The aim is to find which of 9 crystals of two elements has a Debye temperature of 141.3 K, within 8.0 K. The Debye temperature is calculated for one candidate at a time, with BLYP+D3(BJ) in SIESTA. For each candidate, the mean nearest-neighbour distance is available from earlier calculations. The table that follows gives these values.

```
candidate             mean nearest-neighbour distance (Å)
Mg3Sb2 (P-3m1)                                      2.843
MgTe (rock salt)                                    2.934
Mg3As2 (P-3m1)                                      2.631
Mg2Si (antifluorite)                                2.705
HgTe (P3_221)                                       2.800
ZnTe (P6_222)                                       2.668
Ba2Si (antifluorite)                                3.440
Mg3Bi2 (P-3m1)                                      2.926
Sr2Si (antifluorite)                                3.259
```

Among crystals of two elements, a larger mean nearest-neighbour distance mostly goes with a lower Debye temperature, as earlier results show. The search uses this to choose the next candidate.

The first calculation is for Sr2Si. It yields a Debye temperature of 233.0 K. Since the result lies above the target, a crystal with a larger mean nearest-neighbour distance is taken next: Ba2Si, at 3.440 Å, which gives 146.3 K. With this result, the target of 141.3 K is met within the tolerance. The crystal sought has thus been found.